# Search over share of Al replaced by In for a set elastic constant C11 of ScAl3O6 (R3)

Aim: find the share of Al replaced by In at which ScAl3O6 (R3) has an elastic constant C11 of 409.6 GPa (tolerance 7.0 GPa). Method: MACE-MPA-0+D3(BJ), run in MACE 0.3.16. Only 0, 33.3, 66.7 and 100 % can be run, and nothing else is available.

Began at 100 % and got 274.3 GPa. A value below the target at the end of the range leaves only one direction open. The run with 66.7 % comes next and gives 320.2 GPa. From a linear estimate the target lies at about 2 %. The run at 0 %, as near as is available, gives 406.2 GPa. Inside the tolerance, so search finished. Total: three runs.

Summary of the runs above, earliest first.

| share replaced (%) | C11 (GPa) |
|---|---|
| 100 | 274.3 |
| 66.7 | 320.2 |
| 0 | 406.2 |